### The volume per atom of CdSe (zinc blende) as a function of biaxial strain in the plane normal to [111]: locating the target

We want the biaxial strain in the plane normal to [111] at which the volume per atom of CdSe (zinc blende) comes to 27.96 Å³, give or take 0.05 Å³, and we are finding it with PBEsol in the unnamed code. The available settings are -2.5, -1.67, -0.83, -0.42, 0, +0.83 and +2.08 %, and nothing in between can be run.

First up is the run at -2.5 %, which gives 27.34 Å³.

Our current value is too low, and stretching a crystal usually gives it more volume. That tells us which side to search, so the next setting was -0.42 %, giving 27.99 Å³. We are now within the tolerance of the target, so no further runs are needed. In total the search took two runs.